The aim here is to find the biaxial strain in the (001) plane at which Ga3In2As5 (Imm2) has a mean nearest-neighbour distance of 2.495 Å, to within 0.001 Å, using r2SCAN in VASP 6.6.1. Runs are only possible at the following settings: 0, +1, +2 and +3 %.

The search begins at 0 %, with a result of 2.486 Å.

It is well established that stretching a crystal usually moves its atoms apart. With the current value too low, the sensible next choice is +1 %, and it yields 2.494 Å.

This meets the tolerance, and the search ends here, having taken two runs in total.